For Ge3N4 (P31c), the biaxial strain in the (0001) plane is to be found at which the density equals 5.33 g/cm³ to within 0.01 g/cm³. The question is answered by calculations with PBEsol, using VASP 6.6.1. No settings other than -2.4, -1.6, -0.8 and 0 % were considered in the calculations.

At 0 %, the first run yields 5.22 g/cm³. The next run used −0.8 %, which gave 5.28 g/cm³. This setting was chosen on the side indicated by physics, since stretching a crystal usually lowers its density and the preceding value was too low.

A linear estimate through the last two results gives about −1.47 %. The closest available setting, −1.6 %, is used next and yields 5.34 g/cm³. The deviation from the target is within the tolerance. The search was therefore closed.